## Pressure of ZnGeP2 (chalcopyrite) as a function of uniaxial strain along z

We look for the uniaxial strain along z at which ZnGeP2 (chalcopyrite) has a pressure of 2.12 GPa. A deviation of up to 0.10 GPa is accepted. Each run is an LDA calculation with the unnamed code. Runs are only possible at -3, -2.25, -1.5 and -0.75 %.

The first run, at -0.75 %, gives 0.67 GPa. The search stands at a value that is too low. It is known that stretching a crystal lowers the pressure in it. Following that, the next setting is -1.5 %. It gives 1.38 GPa. From a linear estimate, the target lies at about -2.28 %. We pick -2.25 %, the nearest available setting, and get 2.11 GPa. The target is met at -2.25 %, which gives 2.11 GPa. The search took three runs.